A wanted transverse speed of sound among crystals of space group P-4m2 that contain germanium

A transverse speed of sound of 3.35 km/s is wanted, within 0.08 km/s. The candidates are 10 crystals of space group P-4m2 that contain germanium. Each is calculated in turn, with PET-OMat-S in UPET.

For each candidate, mean nearest-neighbour distance has already been calculated. The results are given in the table.

```
candidate   mean nearest-neighbour distance (Å)
Fe4Co2SiGe                                2.444
SiGe3                                     2.448
Si4GeC3                                   1.970
Mn4Co2SiGe                                2.451
Ge2SnPb                                   2.727
Si7Ge                                     2.376
Si2GeSn                                   2.498
Si14GeC                                   2.228
Si2GeC                                    2.083
SiGe2Sn                                   2.515
```

Among crystals of space group P-4m2 that contain germanium, a larger mean nearest-neighbour distance has mostly been found together with a lower transverse speed of sound. The choice of candidates is guided by this.

1. For SiGe2Sn, taken first, a transverse speed of sound of 2.72 km/s is found.
2. Too low a value is found. Next comes Fe4Co2SiGe, whose mean nearest-neighbour distance is smaller, at 2.444 Å. The result is 3.38 km/s.

With this crystal, the search is complete after two runs.